Using GFN1-xTB in tblite, we searched for the pressure that brings the volume per atom of B2PN (Amm2) to 11.13 Å³, with a tolerance of 0.05 Å³. The calculations could only be carried out at 0, 1, 2 and 3 GPa, so the answer has to be read from these settings.

We began at 0 GPa and obtained 12.20 Å³. The value obtained so far was too high, and since pressure lowers the volume per atom, the search moved to 2 GPa, which gave 11.41 Å³.

Following a straight line through the previous two results, we expected to meet the target at about 2.7 GPa. The closest available setting, 3 GPa, gave 11.15 Å³. This lies within the tolerance, so the search ended here after three runs.